Among crystals that contain tungsten: which crystal has the density of states near the Fermi level we need

We have 11 crystals that contain tungsten to choose from. We want one with a density of states near the Fermi level of 0.471 states/eV per atom, give or take 0.020 states/eV per atom. Each candidate is calculated in turn with BEEF-vdW in VASP.

For each candidate we already know the mean atomic mass. The table lists it.

```
candidate  structure  mean atomic mass (u)
TiW2CN2           Cm                  75.9
W3N           P6_322                 141.4
TaW2CN2           Cm                  98.1
PtWMo2          Amm2                 142.7
NbW2CN2           Cm                  83.4
TiWSi4          F222                  57.3
Nb2PtW          Amm2                 141.2
HfW2C3         P-3m1                  97.0
RuWO4           Cmmm                  58.2
VW         CsCl type                 117.4
TiWSi2Ge2       F222                  72.2
```

We can lean on earlier results for crystals that contain tungsten. In those, crystals with a higher mean atomic mass mostly had a higher density of states near the Fermi level. The choice follows this trend.

We start with TiW2CN2. The result is 0.103 states/eV per atom. That is too low. So next we pick a crystal with a higher mean atomic mass: VW, at 117.4 u. It gives 0.863 states/eV per atom. From the last two results, a straight line points to a mean atomic mass of roughly 96.0 u. We take HfW2C3, with 97.0 u, as the closest. It gives 0.462 states/eV per atom. So the search ends here, after three runs. This is the crystal we wanted.